The target is a volume per atom of 33.02 Å³ for CsBr2F (P4/mmm), with a tolerance of 0.09 Å³. The setting varied is biaxial strain in the (001) plane, and each point is calculated with PET-OMAD-S in UPET. No settings other than 0, +1, +2 and +3 % can be run.

Starting from +3 % gives 34.22 Å³. The value so far is too high. Since stretching a crystal usually gives it more volume, the next run uses +2 %, which gives 33.60 Å³. A linear estimate from the last two points gives about +1.1 %. The closest setting available, +1 %, gives 32.98 Å³. With the result this close to 33.02 Å³, within the tolerance, no further runs are needed. The search took three runs.